We sought, among 15 crystals that contain ruthenium, a crystal with a net spin moment per atom of 0.8 μB to within 0.1 μB. Candidates were calculated one after another with PBEsol using SIESTA. These calculations were performed on structures relaxed earlier with PBE. Earlier calculations provide the density of states near the Fermi level for all candidates, as summarised below.

| candidate | structure | DOS within 0.2 eV of the Fermi level (states/eV per atom) |
|---|---|---|
| CoRu | P-3m1 | 1.1 |
| Co4CuRu | C2/m | 1.3 |
| Fe2NiRu | P4/mmm | 1.7 |
| NbRuPb2O6 | P4/mmm | 0.3 |
| Sr2HfRuO6 | I4/m | 0.3 |
| Fe2Ru | Fmmm | 1.0 |
| FeRu | Cmmm | 1.3 |
| Sr2ZrRuO6 | I4/m | 0.3 |
| CoNiPdRu | Pmmm | 1.4 |
| Co2RhRu | Cm | 1.3 |
| AlFeNiRu | F-43m | 0.8 |
| Ru4SiGe | P-6m2 | 1.3 |
| ZrRuPb2O6 | P4/mmm | 0.3 |
| Sr2ZrRuO6 | C2/m | 0.3 |
| Co3RuSi3Ge | R3 | 0.6 |

Earlier results for crystals that contain ruthenium show that those with a higher density of states near the Fermi level mostly have a larger net spin moment per atom. This trend was used to guide the choice among the candidates.

For Co3RuSi3Ge, the first candidate, the calculation yields 0.1 μB. Since the result is too low, CoRu, whose density of states near the Fermi level is higher at 1.1 states/eV per atom, was calculated next, giving 0.7 μB. The result lies within the tolerance, and this crystal is therefore the one sought.